We go through 8 crystals of space group P3m1 one at a time, computing the Sommerfeld coefficient with PBEsol+DMFT in w2dynamics 1.1.5 on the bands of Quantum ESPRESSO 7.5, until one lands within 0.100 mJ/(K²·mol of atoms) of 1.167 mJ/(K²·mol of atoms). We take structures that were relaxed beforehand with r2SCAN+rVV10, not with the method of these calculations. DMFT describes the paramagnet at 600 K. Earlier calculations supply the quasiparticle mass enhancement of the candidates. They appear in the following table.

| candidate | mass enhancement |
|---|---|
| Nb2Te2SeS | 1.162 |
| Ti2TeSe2S | 1.134 |
| Pt2MoTe3Se3 | 1.767 |
| V2TeSe2S | 1.795 |
| Mo2Te2SeS | 1.077 |
| TiMoSe2S2 | 1.093 |
| TiMoTe2S2 | 1.151 |
| TiPt2Te3Se3 | 1.201 |

For crystals of space group P3m1, earlier results link a larger quasiparticle mass enhancement to a larger Sommerfeld coefficient in most cases. That guides which candidate comes next.

1. Nb2Te2SeS goes first, with a Sommerfeld coefficient of 3.615 mJ/(K²·mol of atoms).
2. We need a lower value and turn to Mo2Te2SeS, with a smaller quasiparticle mass enhancement of 1.077. It returns 0.303 mJ/(K²·mol of atoms).
3. Linear estimate: a quasiparticle mass enhancement of about 1.099. Nearest remaining candidate: TiMoSe2S2 (1.093). Result: 0.386 mJ/(K²·mol of atoms).
4. Below target, so a larger quasiparticle mass enhancement is next: TiMoTe2S2 (1.151) gives 1.199 mJ/(K²·mol of atoms).

This crystal is the one the search looks for, so it stops here.